Among 10 films with (010) faces, we seek one whose surface energy is 2.810 J/m², within 0.100 J/m². Calculations with PET-OMat-S+D3(BJ) in UPET check the candidates one at a time.

For each candidate, the mean nearest-neighbour distance comes from earlier calculations. They are listed here.

<table>
<tr><th>candidate</th><th>crystal structure</th><th>film</th><th>mean nearest-neighbour distance (Å)</th></tr>
<tr><td>MgZn3O4(010)</td><td>Amm2</td><td>4.0 Å</td><td>1.9305</td></tr>
<tr><td>Al2InSb2As(010)</td><td>Cm</td><td>6.6 Å</td><td>2.5612</td></tr>
<tr><td>Zn2SO(010)</td><td>Cm</td><td>15.6 Å</td><td>2.0504</td></tr>
<tr><td>BaCl2(010)</td><td>Pnma</td><td>9.3 Å</td><td>3.0478</td></tr>
<tr><td>Cd5HgTe3Se3(010)</td><td>Cm</td><td>6.7 Å</td><td>2.6735</td></tr>
<tr><td>Al4As3P(010)</td><td>Cm</td><td>7.9 Å</td><td>2.3888</td></tr>
<tr><td>Y2AlGaN4(010)</td><td>Cm</td><td>7.0 Å</td><td>1.9593</td></tr>
<tr><td>ZnCdSe2(010)</td><td>Pmc2_1</td><td>7.2 Å</td><td>2.5056</td></tr>
<tr><td>TaNbP2(010)</td><td>Imm2</td><td>8.3 Å</td><td>2.4694</td></tr>
<tr><td>AlGaInSb3(010)</td><td>Imm2</td><td>6.7 Å</td><td>2.7112</td></tr>
</table>

Earlier results for films with (010) faces show a pattern. Those with a larger mean nearest-neighbour distance mostly have a lower surface energy. This guides the choice of the next candidate. We start with ZnCdSe2(010). The result is 0.441 J/m². To bring the value up, we need a smaller mean nearest-neighbour distance. MgZn3O4(010) has 1.9305 Å and gives 2.782 J/m². So the search has found its crystal. It took two runs.